We want the pressure that brings the minimum direct gap of Cs2CdSeSO6 (R3m) to 3.34 eV, give or take 0.02 eV. Calculations with LDA, run in ABINIT 10.8.3, are used to find it. These runs used structures relaxed previously with r2SCAN. For reference, the available settings are 0, 1.5, 3 and 4.5 GPa, and no others.

A first calculation at 0 GPa comes out at 3.22 eV. As the opening run used the end-most setting and the result was too low, the search can only go one way from here. 3 GPa gave 3.47 eV. The last two runs, joined by a straight line, point to roughly 1.4 GPa. Running at 1.5 GPa, the nearest available, gives 3.35 eV. This meets the target of 3.34 eV to within the tolerance, and the search ends.